The aim is to find, among 15 crystals of space group R-3m, one whose density is 3.856 g/cm³ to within 0.400 g/cm³. Each candidate is calculated in turn with vdW-DF3-opt2, using Quantum ESPRESSO.

The following table gives the known mean atomic mass of each candidate.

| candidate | mean atomic mass (u) |
|---|---|
| Ta3Mo2 | 147 |
| C | 12 |
| Bi2Sb2S3 | 108 |
| MgSc2Se4 | 61 |
| Bi2Sb2Se3 | 128 |
| Bi4Te3 | 174 |
| Ti3Mo2 | 67 |
| MgGa2Se4 | 69 |
| Ca2AuBrO2 | 65 |
| Si7Ge | 34 |
| Bi2Sb2O3 | 101 |
| CoPtO2 | 72 |
| Bi4Se3 | 153 |
| MgAl2Se4 | 56 |
| CoCuO2 | 39 |

Among crystals of space group R-3m, a higher mean atomic mass has mostly gone with a higher density in earlier results. We use that to guide the choice.

We start with Bi2Sb2Se3, which gives a density of 7.229 g/cm³. The result is too high, so the next mean atomic mass should be lower. CoPtO2 has 72 u. It gives 11.533 g/cm³. The step to CoPtO2 went against expectations and away from the target. The mean atomic mass alone does not decide the outcome, and we continue from here. Being too high, this points towards a lower mean atomic mass. The candidate C, with a mean atomic mass of 12 u, gives 2.304 g/cm³. The linear estimate from the last two results is a mean atomic mass of about 22 u. We take Si7Ge, at 34 u the nearest one left, and get 2.514 g/cm³. Too low a value calls for a higher mean atomic mass. The candidate MgAl2Se4, with 56 u, is calculated next and gives 3.868 g/cm³. That matches the target of 3.856 g/cm³, and the search ends after five runs.